We sought the share of Te replaced by S at which the formation energy of FeTe2 (Pnnm) reaches −0.296 eV/atom to within 0.006 eV/atom, using PBEsol calculations in GPAW 26.7.0. Runs are available at 0, 25, 50, 75 and 100 % and at no other settings.

The search started at 75 %, where the value obtained was −0.511 eV/atom. With the value too low and only one run available, the direction was uncertain, so a second calculation was carried out at 25 %. It gave −0.295 eV/atom. With this value inside the tolerance, the search was concluded. Interpolating between the runs, exactly −0.296 eV/atom would be reached at about 25.2 %.